### Matching a prescribed band gap within a set of crystals of space group I-4m2

I want to find, among 10 crystals of space group I-4m2, one with a band gap of 0.63 eV, within 0.04 eV. I compute the candidates one after another with PBE in GPAW 26.7.0. For the structures, I used those obtained earlier by relaxation with PBEsol. For every candidate I already have the mean atomic mass:

```
candidate  mean atomic mass (u)
Nb4CN2                       59
Zn2CdTe3                    104
AlGa2N3                      35
AlIn2As3                     80
Ga2InAs2P                    73
Si5Ge                        36
Ga2InSb2P                    88
CdTe                        120
KMnCuS2                      44
Ga2InBi2P                   117
```

Guide for the search: among crystals of space group I-4m2, earlier results show that a higher mean atomic mass mostly comes with a smaller band gap.

The first candidate is Ga2InSb2P, which gives 0.00 eV. The last value is too low. I continue with Nb4CN2, whose mean atomic mass of 59 u is lower, and get 0.00 eV. The value is below the target. I move to AlGa2N3, whose mean atomic mass is lower (35 u), and obtain 2.54 eV. The linear estimate points to a mean atomic mass of about 53 u. I take KMnCuS2, whose mean atomic mass of 44 u is nearest among the remaining ones, and get 0.22 eV. Linear estimate from the last two results: the target at a mean atomic mass near 42 u. The closest remaining candidate is Si5Ge, with 36 u, and it yields 0.60 eV. This crystal is the one I was looking for, so the search ends here.